## Finding the biaxial strain in the (100) plane that gives HfTi3O8 (C2/m) the mean nearest-neighbour distance we want

At which biaxial strain in the (100) plane does HfTi3O8 (C2/m) reach a mean nearest-neighbour distance of 1.9702 Å, within 0.0020 Å? We answer that by running PET-OMAD-S calculations in UPET 0.3.1. The runs are limited to 0, +1, +2 and +3 %, with nothing in between.

The first run, at 0 %, gives 1.9565 Å. We know that stretching a crystal usually moves its atoms apart. With the current value too low, the sensible next step is +2 %, and that gives 1.9741 Å. The target lies between the results at 0 % and +2 %, so we try +1 %, which sits between them. It gives 1.9653 Å. So the search ends without a match. The settings +1 % and +2 % sit next to each other and bracket 1.9702 Å, yet both miss the tolerance. The best we have is +2 % with 1.9741 Å, and interpolating linearly puts the target at roughly +1.6 %.